The task is to find the biaxial strain in the (111) plane at which the volume per atom of MnSi (P2_13) reaches 11.50 Å³, within 0.03 Å³. Each run is a PBE calculation in VASP. Calculations can be performed at 0, +1, +2 and +3 % only.

A first calculation at +3 % gives 12.02 Å³. The current value is too high. Since stretching a crystal usually gives it more volume, the next run uses +1 %, which gives 11.68 Å³. From the last two runs, a linear estimate places the target at about -0.1 %. At 0 %, the nearest setting available, the result is 11.52 Å³. The result matches the target 11.50 Å³ within the tolerance, so no further runs are needed.